# Which of the crystals of space group P3m1 has the wanted effective hole mass

Among 10 crystals of space group P3m1, which one has an effective hole mass of 0.51 mₑ, within 0.02 mₑ? Calculations with PBEsol in SIESTA check one candidate at a time. Earlier calculations provide the minimum direct gap. The table shows it for each candidate.

| candidate | minimum direct gap (eV) |
|---|---|
| MgZn5S6 | 2.35 |
| MgCdHgSe3 | 0.38 |
| LaScO3 | 3.75 |
| Ga6As5P | 0.55 |
| GaB2PN2 | 1.16 |
| Mg3Zn2CdTe6 | 1.23 |
| Zn6TeSe4S | 0.36 |
| Y2Sc3InN6 | 1.07 |
| SiC5 | 3.13 |
| Zn2HgS3 | 0.51 |

Earlier results for crystals of space group P3m1 show that a larger minimum direct gap mostly goes with a larger effective hole mass. We use this to choose.

The calculation for Y2Sc3InN6 comes first. It gives an effective hole mass of 0.41 mₑ.

Too low. Next is Mg3Zn2CdTe6, whose minimum direct gap is larger (1.23 eV). The result is 0.34 mₑ.

Mg3Zn2CdTe6 went the wrong way, against the rule of thumb. The minimum direct gap alone does not decide the result. We continue. As the result was below the target, the next candidate needed a larger minimum direct gap. SiC5, with 3.13 eV, gave 0.52 mₑ.

This crystal fits. The search stops here.